**Picking one of the crystals that contain oxygen by its mean nearest-neighbour distance**

We have 8 crystals that contain oxygen to choose from. We want one with a mean nearest-neighbour distance of 1.949 Å, give or take 0.010 Å. Each candidate is calculated in turn with SevenNet-l3i5 in SevenNet.

The table below gives the known mean atomic mass of each candidate.

| candidate | structure | mean atomic mass (u) |
|---|---|---|
| Ge2SnO6 | C2/c | 40 |
| Na2GeO3 | Cmc2_1 | 28 |
| MgHfO3 | R3c | 50 |
| ZnGa2PbO6 | P-6m2 | 51 |
| Ti2Pb3O7 | I4/mmm | 69 |
| HfNiO3 | R3c | 57 |
| ZrTiO4 | Pmmm | 34 |
| MgCdS2O8 | Amm2 | 27 |

Among crystals that contain oxygen, a higher mean atomic mass mostly goes with a larger mean nearest-neighbour distance, according to earlier results. That helps us pick the next candidate.

Our first calculation is for ZrTiO4. It gives 2.027 Å.

This is too high, so we go to a crystal with a lower mean atomic mass. That is Na2GeO3, with 28 u. Its result is 1.947 Å.

So the search ends here, after two runs. This is the crystal we wanted.